### A search among crystals of space group R-3m for a given elastic constant C44

Which of 12 crystals of space group R-3m has an elastic constant C44 of 73.3 GPa, within 4.0 GPa? To find out, we calculate the elastic constant C44 for one candidate after another with PBE in the unnamed plane-wave code. We start from the mean nearest-neighbour distance of each candidate, which earlier calculations provide, as shown in the following table.

```
candidate,mean nearest-neighbour distance (Å)
Si2B13,1.79
SiC,1.76
Y2ScInN4,2.36
Pb2SeS,3.04
Y2CN,2.48
In2SbP,2.86
Sc5PN4,2.27
Ge3Sn3P8,2.48
Li2MgZnAg4,2.73
InFe2Co4Sb,2.57
Cs2BrCl,3.59
ZrGeN2,2.30
```

For crystals of space group R-3m, earlier results suggest that the mean nearest-neighbour distance and the elastic constant C44 mostly move in opposite directions, so those with a larger mean nearest-neighbour distance tend to have a lower elastic constant C44. This guides the choice. A first calculation for Sc5PN4 gives an elastic constant C44 of 119.0 GPa. That is too high, so a crystal with a larger mean nearest-neighbour distance is next: In2SbP, whose mean nearest-neighbour distance is 2.86 Å. It gives 29.4 GPa. From a straight line through the previous two points, the target should correspond to a mean nearest-neighbour distance near 2.57 Å. InFe2Co4Sb, with 2.57 Å, is the closest candidate left and comes out at 46.6 GPa. Fitting a straight line through the two most recent results gives a mean nearest-neighbour distance of about 2.12 Å, and the nearest remaining candidate, ZrGeN2 at 2.30 Å, yields 71.7 GPa. Since the result agrees with the target value, 73.3 GPa, within the tolerance, this is the crystal we wanted.